At which share of O replaced by S does the formation energy of LiAgO (I4/mmm) reach −0.835 eV/atom, within 0.020 eV/atom? We answer this with SevenNet-0 calculations in SevenNet. The settings available for the runs are 0, 25, 50, 75 and 100 %, and no others.

First setting: 0 %. Result: −1.036 eV/atom. The value from the first run, made at the extreme setting, is too low. With only one direction left, we take 25 % next. The result is −0.896 eV/atom. The last step went the right way but not far enough, so we go further, to 50 %. It gives −0.825 eV/atom. That result is close enough to the target of −0.835 eV/atom, and we stop after three runs. Interpolation between the runs puts the exact value of −0.835 eV/atom at roughly 46.5 %.

All runs so far are collected in the following table, in chronological order.

```
share replaced (%)  formation energy (eV/atom)
0                                       −1.036
25                                      −0.896
50                                      −0.825
```